Task: among 13 crystals that contain fluorine, find one with a density of 6.4 g/cm³ (tolerance 0.3 g/cm³). Method: PBE, in VASP 6.6.1, one candidate per run. The mean atomic mass of each candidate is already known:

| candidate | mean atomic mass (u) |
|---|---|
| BF (P6/mmm) | 14.9 |
| ReF4 (Pm-3m) | 52.4 |
| TiCuF4 (P6/mmm) | 31.2 |
| Cd3F (Cu3Au type) | 89.1 |
| BiF2 (I4/mmm) | 82.3 |
| PbF2 (rutile) | 81.7 |
| KMgF3 (P6_3/mmc) | 24.1 |
| InAgF2 (P-3m1) | 65.2 |
| LiF (P6/mmm) | 13.0 |
| Zr4F (Im-3m) | 76.8 |
| TaF4 (Pm-3m) | 51.4 |
| ScTa3F (P4mm) | 121.4 |
| Li4C2F (P4/mmm) | 10.1 |

The choice is guided by earlier results for crystals that contain fluorine, in which those with a higher mean atomic mass mostly also have a higher density.

Run 1, InAgF2: 5.9 g/cm³.

Since the last result is too low, the next candidate has a higher mean atomic mass: Zr4F, at 76.8 u, giving 6.0 g/cm³.

The result falls short of the target. Next: PbF2, whose mean atomic mass is higher (81.7 u). Result: 6.4 g/cm³.

This crystal is the one sought, and the search ends.